Determination of the pressure at which Cu (hcp) attains a target lattice parameter a

The pressure at which the lattice parameter a of Cu (hcp) reaches 2.542 Å, within 0.002 Å, was sought by calculations at the PBE level with Quantum ESPRESSO. Runs are available at 0, 3, 6 and 9 GPa only.

The starting point was 0 GPa, for which 2.559 Å was found. So far the result is too high. It is known that pressure usually shortens the lattice parameters. Accordingly, 6 GPa is chosen as the next setting, and 2.530 Å is obtained. A straight line through the last two runs reaches the target at about 3.5 GPa. The nearest available setting, 3 GPa, was used next and gave 2.543 Å. The tolerance is met, and the search is concluded with three runs in total.

In the table below, each run described above is given in the order of execution.

```
pressure (GPa)  a (Å)
0               2.559
6               2.530
3               2.543
```